# Searching among crystals that contain aluminium for a prescribed band gap

Among 13 crystals that contain aluminium, we look for one whose band gap comes to 1.551 eV within 0.200 eV, calculating the band gap with PBEsol+D3(BJ) in Quantum ESPRESSO 7.5 for one candidate after another. The geometries on which these values rest were obtained earlier by relaxation with PBEsol.

Each candidate's mean atomic mass is known beforehand, as the following table shows.

```
candidate         mean atomic mass (u)
AlB4As4N (R3m)                   38.39
Al2CdSe4 (I-4)                   68.89
Al3GaO6 (R3)                     24.67
Al6As5P (P3m1)                   47.29
AlGaInAs3 (P3m1)                 72.72
Al3InAs3N (Cm)                   54.32
AlBSbP (P3m1)                    47.63
AlAuHgO4 (R3m)                   69.79
AlGaO3 (R3c)                     28.94
Al4As3P (Cm)                     45.46
ZnAlAuO4 (R3m)                   50.48
AlB4P4N (R3m)                    20.81
AlN (wurtzite)                   20.49
```

Earlier results for crystals that contain aluminium show that those with a higher mean atomic mass mostly have a smaller band gap. This guides the choice among the candidates.

Taking Al6As5P as the first candidate, we obtain a band gap of 1.276 eV.

To raise the result, a crystal with a lower mean atomic mass is chosen, namely Al4As3P at 45.46 u, and it yields 1.580 eV.

This is the crystal that was sought, and the search ends here.